In this example we want to find the biaxial strain in the (001) plane at which the strain normal to the plane of SiC (zinc blende) comes to −0.7 %, within 0.1 %. We answer this with calculations using Tersoff in LAMMPS 22 Jul 2025. Only -1, -0.5, +0.5 and +1 % are available as settings for the runs, and any answer must be chosen from among them.

We begin with a first run at −0.5 %, which gives 0.4 %. With a value that is too high, we can use what physics tells us to pick the next setting. In this case a crystal that is stretched in a plane usually gets thinner across it, which points toward +1 %, and that setting gives −0.7 %. The result lies within the tolerance, which means the search is finished. Reaching −0.7 % took two runs.